At what thickness of a film with (010) faces is the mean nearest-neighbour distance of MgZn3SeS3 (Cm) equal to 2.325 Å, within 0.002 Å? PET-MAD-S 1.6 calculations in UPET 0.3.1 give the answer. The search is limited to 3.9, 5.8, 7.8 and 9.7 Å, as runs at other settings are not possible.

The search starts at 5.8 Å, with a result of 2.308 Å. The value is below the target. With one run the direction is unknown, so a second run follows at 7.8 Å. It gives 2.310 Å. Right direction, too short a step. The next run goes on to 9.7 Å and gives 2.324 Å. This meets the target of 2.325 Å within the tolerance, and the search ends after three runs.

The table below lists all runs in the order they were made.

```
thickness (Å)  mean nearest-neighbour distance (Å)
5.8                                          2.308
7.8                                          2.310
9.7                                          2.324
```